Target formation energy among crystals of four elements

We want to find, among 10 crystals of four elements, one with a formation energy of -2.425 eV/atom, give or take 0.100 eV/atom. Candidates are calculated one after another with LDA in VASP.

From previous calculations, the volume per atom of each candidate is as follows.

| candidate | volume per atom (Å³) |
|---|---|
| RbKW2O6 (Fm-3m) | 12.03 |
| BiPTe2Se (R3m) | 26.55 |
| CoNiRuSi6 (Imm2) | 13.18 |
| Ba2ScNbO6 (Fm-3m) | 13.51 |
| ZnAlInS4 (I-4) | 21.02 |
| ZrTiPb2O6 (R3m) | 12.99 |
| VAuC2O6 (R-3) | 10.22 |
| NiPd4Pt3Si8 (Pm) | 14.17 |
| SrHfFe2O6 (P4/mmm) | 9.79 |
| ZrSeSN2 (I-4m2) | 15.38 |

For crystals of four elements, previous results suggest that the formation energy is usually higher when the volume per atom is larger. This steers the search. Starting with NiPd4Pt3Si8, the result is -0.670 eV/atom. This is above the target, so we move to a crystal with a smaller volume per atom, namely SrHfFe2O6 (9.79 Å³), which gives -2.407 eV/atom. That matches the target of -2.425 eV/atom, and the search stops after two runs.